Among 9 crystals of space group Amm2, the aim was a Debye temperature of 588 K to within 20 K. Each candidate was calculated in turn with PET-OMAD-S in UPET.

The volume per atom of each candidate was known from earlier calculations:

| candidate | volume per atom (Å³) |
|---|---|
| Cs5KS6 | 36.4 |
| Sr2CaV2O7 | 11.8 |
| ZrNb3CN3 | 11.0 |
| Si7Sn | 21.6 |
| Y3Mg3Ag2Hg | 22.8 |
| Zr2TiNbSi8 | 15.3 |
| AlIn2BSb2As2 | 25.4 |
| AlIn3Sb2P2 | 28.3 |
| Ti10SiGe5 | 15.6 |

For crystals of space group Amm2, a larger volume per atom had mostly come with a lower Debye temperature in earlier results, so the search followed that trend.

1. The first candidate was AlIn2BSb2As2, with a Debye temperature of 254 K.
2. To bring the value up, we picked ZrNb3CN3, with a smaller volume per atom of 11.0 Å³, and obtained 631 K.
3. A linear estimate from the last two results gave a volume per atom of about 12.6 Å³. The closest remaining candidate was Sr2CaV2O7 (11.8 Å³), which gave 589 K.

That matched the target of 588 K, so the search stopped after three runs.